Target: a volume per atom of 12.732 Å³ ± 0.020 Å³ for SrRuO3 (I4/mcm). The setting varied is biaxial strain in the (001) plane, and each run is a PET-OMat-S calculation in UPET 0.3.1. The available settings are limited to 0, +0.75, +1.5 and +2.25 %.

Run 1 is at 0 % and gives 12.417 Å³. It is known that stretching a crystal usually gives it more volume. As the value at this point was too low, +0.75 % was chosen next and returned 12.524 Å³. The last two runs, joined by a straight line, point to about +2.21 %. Taking the nearest available setting, +2.25 %, gives 12.722 Å³. This meets the target within the tolerance, and the search finished after three runs.

For reference, the runs are summarised below in the order in which they were performed.

<table>
<tr><th>strain (%)</th><th>volume per atom (Å³)</th></tr>
<tr><td>0</td><td>12.417</td></tr>
<tr><td>0.75</td><td>12.524</td></tr>
<tr><td>2.25</td><td>12.722</td></tr>
</table>